Finding the pressure that gives TaN (P-62m) a chosen lattice parameter a

At which pressure does the lattice parameter a of TaN (P-62m) reach 5.13 Å, to within 0.01 Å? Calculations with PBEsol in the unnamed code answer the question. The available runs cover 0, 3, 6 and 9 GPa and nothing in between.

At 0 GPa, the first calculation yields 5.18 Å. So far the result is too high, and pressure usually shortens the lattice parameters. That points the search toward 6 GPa, where the value becomes 5.15 Å.

A linear estimate from the last two results points to about 10.0 GPa. We run the nearest available setting, 9 GPa, and get 5.13 Å. This result falls inside the tolerance, and the search stops here.